# A chosen entropy at 298 K sought among crystals of space group Pm

A crystal with an entropy at 298 K of 35 J/(K·mol of atoms), within 1 J/(K·mol of atoms), was sought among 10 crystals of space group Pm. The entropy at 298 K was calculated for one candidate after another with PBEsol in VASP 6.6.1. Earlier calculations have already provided the volume per atom of every candidate. These values are listed here:

```
candidate   volume per atom (Å³)
Ba3SrBr2N2                 27.12
Al3InP4                    21.58
Al3InAs4                   24.12
Al3InN4                    11.61
SrCa3Br2N2                 20.91
GaAl3As4                   22.86
Fe2SeS3                    13.75
BaSr3Br2N2                 24.98
Fe2Se3S                    15.20
GaAl3N4                    10.69
```

Among crystals of space group Pm, earlier results indicate that the entropy at 298 K is mostly higher where the volume per atom is larger. This served as a guide in the search.

1. The first calculation was done for Al3InP4 and gave an entropy at 298 K of 24 J/(K·mol of atoms).
2. Too low, so the search moved to a larger volume per atom, choosing Ba3SrBr2N2 at 27.12 Å³. It gave 42 J/(K·mol of atoms).
3. A straight line through the last two results puts the target at a volume per atom of about 24.97 Å³. Of the candidates left, BaSr3Br2N2 comes nearest (24.98 Å³), and it gave 38 J/(K·mol of atoms).
4. A linear estimate from the last two results places the target at a volume per atom of about 23.38 Å³. The nearest remaining candidate is GaAl3As4, at 22.86 Å³, which gave 29 J/(K·mol of atoms).
5. The last two results, joined by a straight line, reach the target at a volume per atom of about 24.27 Å³. The candidate nearest to this, Al3InAs4 (24.12 Å³), gave 30 J/(K·mol of atoms).

The search has been stopped without a match. From the results so far and the rule that guided the search, the wanted crystal should have a volume per atom between 24.12 Å³ and 24.98 Å³, but none of the untried candidates falls in that range. The closest result was that of BaSr3Br2N2, with 38 J/(K·mol of atoms).